The aim was to find, among 8 crystals that contain aluminium, one whose density is 4.65 g/cm³ to within 0.10 g/cm³. I used optB88-vdW in SIESTA 5.4.2 and calculated one candidate at a time. For all candidates, the mean atomic mass was known beforehand. It is listed here.

```
candidate,structure,mean atomic mass (u)
Y3AlN4,Cm,43.72
ZnAl4CdO8,F-43m,29.55
TiAl2Ru3,P-3m1,67.51
Al3InAsN3,P3m1,39.09
Al5Cu2Ag5,P3m1,66.78
Al6AsP5,Cm,32.64
AlGa2N3,P3m1,34.74
YAlO3,cubic perovskite,32.78
```

For crystals that contain aluminium, earlier results indicate that a higher mean atomic mass mostly goes with a higher density, and I chose the candidates with this in mind.

A first run for Al5Cu2Ag5 gives 6.84 g/cm³. Too high, so I looked for a lower mean atomic mass and took Y3AlN4 (43.72 u). The result is 4.56 g/cm³. So this is the crystal that the search was meant to find, reached after two runs.